Finding the share of Ga replaced by Sn at which YGa2 (P6/mmm) reaches a given lattice parameter a

In this exercise, the share of Ga replaced by Sn is varied until the lattice parameter a of YGa2 (P6/mmm) equals 4.299 Å within 0.004 Å. The values are calculated with PET-OMat-S using UPET. The admissible settings for a run are 0, 6.25, 12.5 and 25 %. No other values can be treated.

At 12.5 %, the initial run gives 4.269 Å. This is too low. With a single run the direction is not yet known, so a second run is made at 6.25 %. It gives 4.244 Å. A straight line through the last two runs reaches the target at about 20.0 %. The nearest available setting is 25 %, which gives 4.298 Å. This agrees with the target within the tolerance, and the search concludes.